# Biaxial strain in the (0001) plane as a means of setting the strain normal to the plane of MgZnO2 (P3m1)

Using UPET 0.3.1 at the PET-OMat-S level, we search for the biaxial strain in the (0001) plane at which the strain normal to the plane of MgZnO2 (P3m1) equals 1.914 % within 0.200 %. In the present work, only the settings -2, -1, +1 and +2 % were accessible to calculation.

The search starts at -1 % and returns 0.931 %. The current value is too low. As a crystal that is stretched in a plane usually gets thinner across it, the appropriate next setting is -2 %, for which the calculation returned 1.920 %. At -2 %, the result of 1.920 % satisfies the target of 1.914 %, concluding the search after two runs. Between the runs, a value of exactly 1.914 % is expected near -1.99 %.